The task is to find, among 9 crystals that contain gallium, a crystal whose band gap is 1.08 eV within 0.04 eV. I run LDA in GPAW 26.7.0 for one candidate after another. From earlier calculations I already know the mean nearest-neighbour distance of every candidate:

| candidate | structure | mean nearest-neighbour distance (Å) |
|---|---|---|
| Ga2Ge2O5 | P-3m1 | 2.1072 |
| Al3Ga2SbAs2P2 | Cm | 2.4033 |
| MnGa2Co | Heusler | 2.4702 |
| YGaSe3 | P3m1 | 2.5278 |
| GaInAs2 | R3m | 2.4801 |
| GaAlN2 | P4/mmm | 2.0628 |
| TiNbGa2 | Pmmm | 2.7384 |
| LiGaAg2 | Heusler | 2.6693 |
| Al5GaN6 | P3m1 | 1.8903 |

I choose the candidates using a trend from earlier results: among crystals that contain gallium, the band gap is mostly smaller where the mean nearest-neighbour distance is larger.

For TiNbGa2, the first candidate, I get a band gap of 0.00 eV. The result is below the target. I therefore choose MnGa2Co, with a smaller mean nearest-neighbour distance of 2.4702 Å, and get 0.00 eV. This is too low, so I take a crystal with a smaller mean nearest-neighbour distance next: Ga2Ge2O5, whose mean nearest-neighbour distance is 2.1072 Å. It gives 0.61 eV. Too low. The next candidate should have a smaller mean nearest-neighbour distance, so I pick GaAlN2 (2.0628 Å), which gives 1.08 eV. With this result I have found the crystal I was looking for.